The question for C (P6_3/mmc) is which biaxial strain in the (0001) plane gives a band gap of 2.96 eV within 0.02 eV. Runs with LDA in FLEUR settle it. The crystal structures had been relaxed with PBEsol before these calculations. We can run the calculation at -2, -1, 0, +1 and +2 %, but not at any other setting.

The first run, at 0 %, gives 3.07 eV. The first value is too high, and one point gives no direction. The run at -2 % returns 2.85 eV. A straight line through the last two runs reaches the target at about -1.0 %. The nearest available setting is -1 %, which gives 2.97 eV. The result is close enough to 2.96 eV, and no further runs are needed.